**Picking one of the crystals that contain gallium by its band gap**

Using PBEsol0 in VASP, I went through 11 crystals that contain gallium one at a time to find one with a band gap of 3.191 eV, allowing 0.200 eV. The crystal structures had been relaxed with PBE before these calculations. I already had the mean atomic mass for all candidates:

| candidate | mean atomic mass (u) |
|---|---|
| VGaSi2O8 (I-4m2) | 25.40 |
| GaInAs2 (P-4m2) | 83.60 |
| AlGaInN3 (P3m1) | 42.26 |
| YScGaN3 (I4mm) | 40.93 |
| Ga5Sb2As2P (Cm) | 77.30 |
| Al3GaIn2As6 (P3m1) | 69.15 |
| ScGaCdC2 (P-4m2) | 50.22 |
| AlGaBP3 (P3m1) | 33.41 |
| ScGaO3 (P6_3/mmc) | 32.54 |
| Al7GaN8 (Pm) | 23.17 |
| AlGa6Sb2As5 (Cm) | 75.96 |

Among crystals that contain gallium, earlier results showed mean atomic mass and band gap mostly moving in opposite directions: a higher mean atomic mass usually meant a smaller band gap. This guided the choice.

The search began with Ga5Sb2As2P, for which I got 1.276 eV. Too low, so I moved to a lower mean atomic mass and tried ScGaCdC2, whose mean atomic mass is 50.22 u. The result was 1.638 eV. The result was below the target, so the next candidate needed a lower mean atomic mass. I chose VGaSi2O8 (25.40 u), which gave 3.292 eV. The result was within the tolerance, so the search among the crystals ended here after three runs.